The question is which of 14 films with (010) faces has an ionisation energy of 8.351 eV, within 0.200 eV. The ionisation energy is calculated with r2SCAN in the unnamed plane-wave code, one candidate at a time.

Previously calculated values of the band gap are shown below. Each row is one candidate.

```
candidate       crystal structure    film  band gap (eV)
Sr2ZnBiP(010)              P2_1/m   4.5 Å          1.401
NaCdSb(010)                  Pnma   4.7 Å          0.899
Y2Sc3AlN6(010)               C2/m  14.6 Å          0.811
TiO2(010)                    Pbca  13.9 Å          2.720
ZrO2(010)                  Pca2_1  15.2 Å          3.891
SiGeO4(010)                P2_1/c   4.4 Å          3.967
Al2In2PN3(010)                 Cm   5.3 Å          1.087
Mg2SnS3(010)                 Immm   8.2 Å          1.255
CaO2(010)                    C2/c   7.1 Å          3.145
SiO2(010)                  Pna2_1  14.2 Å          4.505
LaSi(010)                    Pnma   4.0 Å          0.407
ZnHg2Te3(010)                Imm2  13.3 Å          0.923
Lu2YN3(010)                  Immm   9.6 Å          0.458
BaSe2(010)                   C2/c   9.6 Å          1.190
```

Earlier results for films with (010) faces show a trend. Those with a larger band gap mostly have a higher ionisation energy. This trend guides the choice of candidates.

The search starts with ZnHg2Te3(010). The result is 5.172 eV. The last result is too low. A larger band gap should help, so CaO2(010) (3.145 eV) is calculated. It gives 4.377 eV. The result for CaO2(010) moved away from the target, against the rule of thumb. So the band gap is not all that counts. The search goes on. The next candidate, SiO2(010), has a larger band gap of 4.505 eV, since the last result was too low. It gives 8.265 eV. The result is within the tolerance of the target. This crystal is the answer, found after three runs.